## Finding the share of Co replaced by Ru at which CoSi2 (fluorite) reaches the wanted density

The question was what share of Co replaced by Ru brings the density of CoSi2 (fluorite) to 5.560 g/cm³, give or take 0.040 g/cm³. I searched for the answer with PBEsol in VASP 6.6.1. I can't choose the setting freely. The runs can be done at 0, 25, 50, 75 and 100 % and at no other values.

I started at 75 % and got 5.702 g/cm³. The value was above the target. Since a single run doesn't show the direction, I made a second one at 50 %, which gave 5.555 g/cm³. Close enough to the target, so I stopped here.